Screening crystals of 5 elements for a target band gap

The search covers 11 crystals of 5 elements, looking for one with a band gap of 0.564 eV, within 0.100 eV. Each candidate is calculated separately with r2SCAN in GPAW. Each candidate's formation energy has been calculated before. The values are as follows.

| candidate | structure | formation energy (eV/atom) |
|---|---|---|
| CsRb3Li2In2Cl12 | R3m | −1.936 |
| BaLaTiFeO6 | F-43m | −3.014 |
| TaNbW2S5O3 | Cm | −1.310 |
| AlGa3In2Sb2As4 | C2 | −0.345 |
| TiSn3TeSe3S4 | Cm | −0.620 |
| Mg2ZnCdSe2S2 | C2/m | −1.087 |
| Zn3Cd6HgTe8Se2 | C2 | −0.558 |
| ZrHfTiGeO8 | P222 | −3.154 |
| CaLaAgTeO6 | F-43m | −1.937 |
| Zn3CuSiSn3P8 | C2 | −0.239 |
| MgAlInTe2S2 | C2 | −0.933 |

Earlier results for crystals of 5 elements show that those with a higher formation energy mostly have a smaller band gap. This guides the choice of the next candidate.

The search starts with TaNbW2S5O3, whose band gap turns out to be 0.000 eV. The value falls short, which calls for a lower formation energy. Next comes CaLaAgTeO6, with −1.937 eV/atom, and it yields 0.631 eV. The answer is CaLaAgTeO6: its value of 0.631 eV meets the target, found after two runs.